Candidates for a target effective electron mass among crystals of space group P6_3mc

Question: which of 10 crystals of space group P6_3mc has an effective electron mass of 0.470 mₑ, within 0.010 mₑ? The effective electron mass is calculated with PBE+D3(BJ) in VASP, one candidate at a time.

The minimum direct gap of each candidate, known from earlier calculations, is listed below.

\begin{tabular}{lr}
\hline
candidate & minimum direct gap (eV) \\
\hline
NbBiC2 & 1.0 \\
SnO2 & 1.6 \\
InTeCl & 0.8 \\
BiTeCl & 1.2 \\
InS & 0.8 \\
Ga2TeSe & 0.3 \\
BiTeF & 1.4 \\
WSeS & 1.7 \\
YTeCl & 2.0 \\
Al2SeS & 2.4 \\
\hline
\end{tabular}

Among crystals of space group P6_3mc, a larger minimum direct gap mostly goes with a larger effective electron mass, according to earlier results. The choice of the next candidate follows this trend.

YTeCl is taken first. Result: 0.567 mₑ. Too high. Moving to a smaller minimum direct gap, SnO2 (1.6 eV) is calculated next and gives 0.253 mₑ. The straight line through the two latest results reaches the target near a minimum direct gap of 1.9 eV. The nearest candidate left is WSeS, at 1.7 eV, which gives 0.472 mₑ. This crystal satisfies the tolerance for the target value 0.470 mₑ, which ends the search after three runs.